The pressure is varied until the lattice parameter c of Y2InCu3O6 (C2/m) lies within 0.003 Å of 5.953 Å. The lattice parameter c is obtained with PBEsol in the unnamed code. Only the settings 0, 4, 8 and 12 GPa are available for calculation.

At 0 GPa, the first run yields 6.008 Å. The last result was too high. The relevant physical fact is that pressure usually shortens the lattice parameters. Accordingly, 8 GPa was chosen next. This run gave 5.966 Å. Drawing a straight line through the last two runs gives about 10.5 GPa. At 12 GPa, the nearest available setting, the result is 5.951 Å. The target is met within the tolerance. The search ends with this run.